The aim is to determine the share of Cd replaced by Zn for which CdTe (zinc blende) attains a band gap of 0.616 eV, within a tolerance of 0.020 eV. The calculations are carried out in VASP 6.6.1 with PBE. Calculations are available only at the following settings: 0, 25, 50, 75 and 100 %.

The first run, at 25 %, gives 0.662 eV.

This is above the target. Since a single run does not show which direction to take, a second run is made at 0 %. It gives 0.581 eV.

Between the neighbouring settings 0 % and 25 % the result passes the target of 0.616 eV, but neither setting comes within the tolerance. The setting 0 % gives the closest value, 0.581 eV. Interpolating linearly, the target would be reached at roughly 11 %.